Aim: the biaxial strain in the (0001) plane that brings the strain normal to the plane of Zn2CdSeS2 (P3m1) to 0.9 %, within 0.2 %. Method: Stillinger-Weber in LAMMPS 22 Jul 2025. I can run the calculations only at the following settings: -2.4, -1.2, +1.2 and +2.4 %.

I begin with a run at -2.4 % and obtain 2.0 %. The last run left the value too high. Given that a crystal that is stretched in a plane usually gets thinner across it, the next setting should be -1.2 %. With it I get 1.0 %. The result lies within the tolerance. I end the search after two runs.